Among 13 crystals that contain cadmium, one with a transverse speed of sound of 2.469 km/s to within 0.040 km/s is sought. Candidates are calculated one after another, using PBE+D3(BJ) in VASP 6.6.1.

The volume per atom of each candidate is known from earlier calculations and is listed below.

```
candidate,volume per atom (Å³)
CdS (rock salt),19.987
CdSe (wurtzite),28.661
CdS (zinc blende),25.191
CdSe (rock salt),22.670
CdSe (P3_221),24.198
CdTe (zinc blende),34.684
CdS (wurtzite),25.167
Mg3CdO4 (P-43m),12.935
CdO (rock salt),13.332
BeCdSeS (P3m1),20.481
CdSe (NiAs type),22.988
ZnCd2SnO4 (Amm2),13.869
CdSe (zinc blende),28.691
```

Within crystals that contain cadmium, earlier results associate a larger volume per atom mostly with a lower transverse speed of sound, which guides the choice.

1. For the first candidate, CdS (wurtzite), the transverse speed of sound comes out as 1.816 km/s.
2. As the result lies below the target, ZnCd2SnO4 is chosen next for its smaller volume per atom of 13.869 Å³. It yields 1.777 km/s.
3. The result for ZnCd2SnO4 moved away from the target, contrary to the rule of thumb, so the volume per atom alone does not determine the outcome. The search continues. Since the value falls short of the target, the search moves to a smaller volume per atom and takes Mg3CdO4 (12.935 Å³). Its result is 3.026 km/s.
4. As the result lies above the target, CdO is chosen next for its larger volume per atom of 13.332 Å³. It yields 2.453 km/s.

This lies within the tolerance, which identifies this crystal as the one sought.